**CdSO4 (Pmn2_1): finding the strain along [001] under uniaxial stress that gives a target density**

At which strain along [001] under uniaxial stress does the density of CdSO4 (Pmn2_1) come to 4.61 g/cm³, within 0.01 g/cm³? We answered this with MACE-MPA-0 calculations in MACE 0.3.16. Only -4.5, -3, -1.5 and 0 % are available as settings for the runs.

A first calculation at 0 % yields 4.49 g/cm³. It is known that stretching a crystal usually lowers its density. The result so far was too low, so the next setting was −1.5 %. This gave 4.53 g/cm³. A straight line through the last two runs reaches the target at about −4.5 %. The nearest available setting is −4.5 %, which gives 4.61 g/cm³. The search stops here, since the result matches 4.61 g/cm³ within the tolerance.